This part of the data set asks at which share of Al replaced by Ti the lattice parameter a of AlRu (CsCl type) reaches 3.058 Å, within 0.003 Å. The answer comes from calculations with MACE-MPA-0 in MACE 0.3.16. Calculations exist at 0, 25, 50, 75 and 100 %. Settings in between were not run.

The search starts at 25 %, where the result is 3.032 Å. This is too low. With one run it is not yet clear which way to go, so a second run is made at 50 %. It gives 3.044 Å.

Drawing a straight line through the last two results puts the target near 79 %. The closest setting that can be used is 75 %, and it gives 3.057 Å. That lies close enough to the target of 3.058 Å, so no further runs are needed.

All runs from this section appear in the table that follows, listed in the order they were made.

| share replaced (%) | a (Å) |
|---|---|
| 25 | 3.032 |
| 50 | 3.044 |
| 75 | 3.057 |